At which pressure does the lattice parameter c of Sr2ZrSnO6 (Pmm2) come to 4.051 Å, within 0.004 Å? We determine this with PBEsol in VASP. The available settings are 0, 4, 8 and 12 GPa, and no others.

The search begins at 0 GPa, where the result is 4.117 Å. The value so far is too high. Since pressure usually shortens the lattice parameters, the next run moves to 8 GPa, which gives 4.052 Å. The result meets the target within the tolerance, and the search stops after two runs.